# Search over pressure for a wanted Fermi velocity of Ta (bcc)

The Fermi velocity of Ta (bcc) is to reach 6.40 ×10⁵ m/s within 0.03 ×10⁵ m/s. The pressure needed is found by calculations with r2SCAN+rVV10 in VASP. The available settings are limited to 0, 5, 10 and 20 GPa.

The first run, at 0 GPa, gives 6.22 ×10⁵ m/s. 10 GPa is tried next, as the first run, made at the outermost setting, came out too low and left settings on one side only. Result: 6.58 ×10⁵ m/s. By a straight line through the last two runs, the target lies at about 5.0 GPa. Run at 5 GPa, the nearest available: 6.40 ×10⁵ m/s. That matches 6.40 ×10⁵ m/s within tolerance, and the search stops here, after three runs.